# Adjustment of strain along [0001] under uniaxial stress to obtain a prescribed volume per atom for MgCN2 (R-3m)

The strain along [0001] under uniaxial stress at which the volume per atom of MgCN2 (R-3m) equals 10.821 Å³ within 0.006 Å³ is sought. Calculations are carried out with r2SCAN in the unnamed code. Only the settings -3, -2, -1 and 0 % are available for runs.

Starting at 0 %, the first result is 10.861 Å³. Because stretching a crystal usually gives it more volume and the current value is too high, −1 % is chosen for the next run. It yields 10.818 Å³. This is within the tolerance around the target of 10.821 Å³, and the search is ended after two runs.